Share of Al replaced by Ru needed for the target lattice parameter a of LaAlO3 (R-3c)

At which share of Al replaced by Ru does the lattice parameter a of LaAlO3 (R-3c) come to 5.368 Å, within 0.003 Å? We answer this with r2SCAN calculations in the unnamed plane-wave code. At present, runs can be done only at 0, 7.14, 12.5 and 25 %.

At 12.5 %, the first run gives 5.420 Å. Too high. One point gives no direction, so the second run is at 7.14 %, giving 5.397 Å. The last two runs, joined by a straight line, point to about 0.4 %. The nearest setting available is 0 %, which gives 5.368 Å. The target, 5.368 Å, is met within tolerance. Search complete.